### Finding the share of Pd replaced by Ni that gives Pd2Ge (P-62m) a chosen density

The question now is at which share of Pd replaced by Ni the density of Pd2Ge (P-62m) reaches 10.72 g/cm³, to within 0.08 g/cm³. I answer it with PBEsol calculations in Quantum ESPRESSO. My calculations are limited to the following settings: 0, 33.3, 50, 83.3 and 100 %.

To start, I take 100 % and get 9.12 g/cm³. My first run used a setting at one end of the range, and the value came out too low. That leaves settings on one side only, so I try 50 % next, which gives 9.94 g/cm³.

From a straight line through the two latest points I estimate about 2 %. So I run at 0 %, the nearest setting available, and find 10.74 g/cm³. The result lies within the tolerance of the target, so I am done after three runs.